The question is at which pressure the volume per atom of PbSe (rock salt) reaches 28.13 Å³, within 0.10 Å³. It is answered by r2SCAN+rVV10 calculations in VASP. Runs may be carried out at 0, 2, 4 and 6 GPa, and at no other settings.

The search is started at 0 GPa, where 29.05 Å³ results.

It is known that pressure lowers the volume per atom. With the current value too high, the search was therefore moved to 4 GPa, which gave 27.24 Å³.

About 2.0 GPa is obtained as a linear estimate from the last two runs. 2 GPa is the nearest setting available, and 28.07 Å³ is found there.

The target of 28.13 Å³ is reached within the tolerance. No further settings were tried.